# Selecting from crystals that contain zirconium a crystal with a required mean nearest-neighbour distance

The target is a mean nearest-neighbour distance of 2.9584 Å, within 0.0200 Å, among 11 crystals that contain zirconium. Calculations with SevenNet-l3i5 in SevenNet were done for one candidate at a time. Below is a table of the candidates with their mean atomic mass, which is already known.

```
candidate            mean atomic mass (u)
Zr3GeO8 (Amm2)                      39.52
ZrHfTi2O8 (Pmm2)                    41.12
Zr4Ni3P8 (P-4m2)                    52.58
Ca2ZrTiO6 (Pmm2)                    31.52
Ba3Zr2Nb2O12 (R-3m)                 51.17
ZrSiSnO6 (P2)                       37.11
ZrTiN2 (P-3m1)                      41.78
ZrW2Si2 (I4/mmm)                   103.01
LuZrAu4 (C2/m)                     175.68
ZrHfZn2O6 (P4/mmm)                  49.65
Ce3ZrO8 (P4/mmm)                    53.30
```

In earlier results for crystals that contain zirconium, the mean atomic mass and the mean nearest-neighbour distance mostly rise together, with a higher mean atomic mass going with a larger mean nearest-neighbour distance, and this guided the choice.

I began with ZrHfTi2O8, which gives 2.0981 Å.

The value is below the target, so the next candidate has a higher mean atomic mass. This is ZrW2Si2 (103.01 u), which gives 2.5699 Å.

As this is too low, a crystal with a higher mean atomic mass was needed, and LuZrAu4, at 175.68 u, gives 2.9447 Å.

This is close enough to 2.9584 Å to meet the tolerance, so this crystal is the one that was wanted.